## Determination of the share of Sc replaced by Al at which ScN (rock salt) attains a specified volume per atom

Calculations with PBEsol in Quantum ESPRESSO 7.5 are carried out at several values of the share of Sc replaced by Al until the volume per atom of ScN (rock salt) lies within 0.100 Å³ of 8.306 Å³. The settings open to calculation are restricted to 0, 25, 50, 75 and 100 %.

A first run at 0 % gives 11.124 Å³. At the extreme setting used first, the value was too high. This leaves only the settings on one side to be tried. The run at 50 % gives 9.921 Å³. Further along in the same direction, at 75 %, the result is 9.175 Å³.

Since the last step helped but fell short, the setting is taken further, to 100 %, where the result is 8.298 Å³. The result meets the target within the tolerance, and the search stops here, after four runs. The runs, interpolated, put exactly 8.306 Å³ at a setting of about 99.8 %.